The task: find, among 12 crystals that contain arsenic, one with a basal-plane lattice thermal conductivity at 300 K of 54.82 W/(m K), to within 1.00 W/(m K). Each candidate is calculated separately with r2SCAN in the unnamed code.

For every candidate, we already know the mean atomic mass:

\begin{tabular}{lrr}
\hline
candidate & structure & mean atomic mass (u) \\
\hline
AlIn5As3P3 & P3m1 & 76.56 \\
Al2In3As5 & I-4m2 & 77.30 \\
Al2GaSbAs2 & P3m1 & 65.88 \\
Hg2GeSnAs4 & I-4 & 111.53 \\
CdSnAs2 & I-42d & 95.24 \\
Al3Ga3AsP5 & P3m1 & 43.33 \\
Ga3SbAs2 & I-4m2 & 80.13 \\
Al3In2As2P3 & R3m & 55.34 \\
Ga5InAs6 & P3m1 & 76.08 \\
Al5SbAsP3 & R3m & 42.45 \\
Al5InAs6 & P3m1 & 58.27 \\
Ga3In2As5 & I-4m2 & 81.34 \\
\hline
\end{tabular}

Among crystals that contain arsenic, earlier results link mean atomic mass and basal-plane lattice thermal conductivity at 300 K: those with a higher mean atomic mass mostly have a lower basal-plane lattice thermal conductivity at 300 K. This helps us pick.

For CdSnAs2, the first candidate, the basal-plane lattice thermal conductivity at 300 K is 9.10 W/(m K).

Since the result is too low, we choose a crystal with a lower mean atomic mass. This is Al3Ga3AsP5, at 43.33 u. Its result is 54.89 W/(m K).

So this is the crystal we were looking for.